### Screening of crystals that contain hafnium by band gap

A band gap of 0.411 eV, within 0.100 eV, was sought among 11 crystals that contain hafnium by calculating one candidate at a time with PBE in GPAW 26.7.0 with local orbitals.

The following table gives the known mean atomic mass of every candidate.

```
candidate        mean atomic mass (u)
HfTeO4 (Cmmm)                   61.68
HfTiN2 (P-3m1)                  63.59
HfC (rock salt)                 95.25
HfTaO4 (P-4m2)                  70.57
HfSn2 (P6_222)                 138.64
HfSi2SnO8 (C2)                  40.11
ZrHf2SnSe8 (P1)                 99.89
HfSn3F10 (Pmmm)                 51.76
HfSnSe4 (Pc)                   102.18
HfGeSn2P4 (Cm)                  76.55
HfGeO4 (P2_1)                   52.52
```

Earlier results for crystals that contain hafnium show that those with a higher mean atomic mass mostly have a smaller band gap. This relation was used to guide the choice of candidates.

The first candidate is HfSn3F10, whose band gap was calculated as 2.217 eV. The target having been exceeded, HfGeSn2P4 was chosen for its higher mean atomic mass of 76.55 u. Its calculation gave 0.407 eV. This crystal was therefore identified as the one sought, after two runs.